# The transverse speed of sound across crystals that contain nickel: locating a target value

The target is a transverse speed of sound of 2.60 km/s ± 0.04 km/s. Among 10 crystals that contain nickel, candidates are calculated one by one using MACE-MPA-0 (MACE). The candidates and their known mean atomic mass:

| candidate | structure | mean atomic mass (u) |
|---|---|---|
| NiPd5Ge3 | Amm2 | 89.85 |
| NiRuMo | C2/m | 85.24 |
| CoNiRu | C2/m | 72.90 |
| Fe4Ni3 | C2/m | 57.07 |
| FeNi4Pd2Pt | P4mm | 87.32 |
| ZnNi12Ge3 | Im-3m | 61.72 |
| MnFeNi5Pd | Immm | 63.83 |
| TiNi3 | Cu3Au type | 55.99 |
| RbNiP3O9 | R3 | 27.22 |
| Fe3Co2Ni7 | P2/m | 58.02 |

Previous results for crystals that contain nickel establish a tendency for the transverse speed of sound to be lower where the mean atomic mass is higher. The search makes use of this. Initial candidate: NiPd5Ge3, with 1.99 km/s. The value falls short of the target. MnFeNi5Pd, whose mean atomic mass is lower at 63.83 u, is calculated next. It gives 3.25 km/s. Assuming a straight line through the last two results, the target lies at a mean atomic mass of about 77.25 u. CoNiRu (72.90 u) is closest and yields 3.25 km/s. The next candidate, FeNi4Pd2Pt, has a higher mean atomic mass of 87.32 u, chosen because the last result was too high. Its result is 2.69 km/s. The search concludes with a negative result. From the values obtained and the guiding rule, the mean atomic mass of the sought crystal is bounded by 87.32 u and 89.85 u. No untried candidate falls between these bounds. The closest result, 2.69 km/s, was obtained for FeNi4Pd2Pt, after four runs in total.